# Searching among crystals of space group Pnnm for a crystal with a chosen density of states near the Fermi level

Calculations at the LDA level in VASP are used here to find, one by one, which of 8 crystals of space group Pnnm has a density of states near the Fermi level of 0.750 states/eV per atom, within 0.020 states/eV per atom. All structures come from an earlier relaxation with PBEsol. Each candidate comes with a known mean atomic mass, listed here.

```
candidate  mean atomic mass (u)
CuPtSn2                   124.0
MnCrP2                     42.2
MnCrAs2                    64.2
PtGe2                     113.4
MnCrSb2                    87.6
VS2                        38.4
CoTe2                     104.7
Co2C                       43.3
```

Guiding the choice is a rule from earlier results for crystals of space group Pnnm: as mean atomic mass rises, density of states near the Fermi level mostly falls.

Starting with MnCrSb2, the calculation gives 0.661 states/eV per atom. Since the result is too low, MnCrAs2 is chosen next for its lower mean atomic mass of 64.2 u, and it gives 0.741 states/eV per atom. The search is complete after two runs, since this crystal meets the target.